To find the pressure that brings the minimum direct gap of BN (P6_3/mmc) to 3.26 eV within 0.02 eV, a series of LDA calculations was run in FLEUR. All structures had been relaxed beforehand at the r2SCAN+rVV10 level. Calculations are, however, available only at 0, 1.5, 3 and 4.5 GPa, so the answer must be drawn from these settings alone.

Starting at 0 GPa, one obtains 3.40 eV.
3 GPa is taken next, because the first run, made at the outermost setting, returned a value that was too high and so left only one direction open. The value at 3 GPa is 3.15 eV.
A linear estimate from the last two points places the target near 1.7 GPa, so the next run is at 1.5 GPa, the closest setting available. It gives 3.27 eV.
With the target met to within the tolerance, nothing further is required.

For reference, every run is gathered in the following table, arranged in the order in which it was made.

```
pressure (GPa)	minimum direct gap (eV)
0	3.40
3	3.15
1.5	3.27
```